There are 13 crystals that contain tellurium to choose from. We want one whose density is 6.88 g/cm³, within 0.10 g/cm³, and we calculate one candidate at a time with PET-MAD-S 1.6+D3(BJ) in UPET. We start from what is known. The following table lists the mean atomic mass of each candidate.

```
candidate,structure,mean atomic mass (u)
As4TeSeS4,Imm2,63.4
Al4TeSe2S,R3m,53.2
ZnTe,P6_3mc,96.5
CdTe,P3_121,120.0
AsTeI,P3m1,109.8
Mg4Te2SeS,Amm2,57.9
ZrGeTe4,Cmc2_1,112.4
HgZnTe2,P3m1,130.3
Hg4TeSe3,P-43m,145.9
Cd2TeSe,Pmn2_1,107.8
ScSbTeSe2,P2/m,90.5
GaInHgTe4,Aem2,127.9
ZnTe,R-3m,96.5
```

In earlier results for crystals that contain tellurium, crystals with a higher mean atomic mass mostly show a higher density. The choice of candidate follows this trend. Our first calculation is for ScSbTeSe2. The density is 5.48 g/cm³. Too low. To bring the value up, we move to a higher mean atomic mass. The next candidate is GaInHgTe4 with 127.9 u, and it gives 6.40 g/cm³. The value is below the target. We therefore choose Hg4TeSe3, which has a higher mean atomic mass of 145.9 u, and obtain 7.91 g/cm³. The last two results define a straight line. It reaches the target at a mean atomic mass of roughly 133.6 u, so we take HgZnTe2, with 130.3 u. The result is 6.91 g/cm³. That value is near enough to the target, and we stop here with this crystal.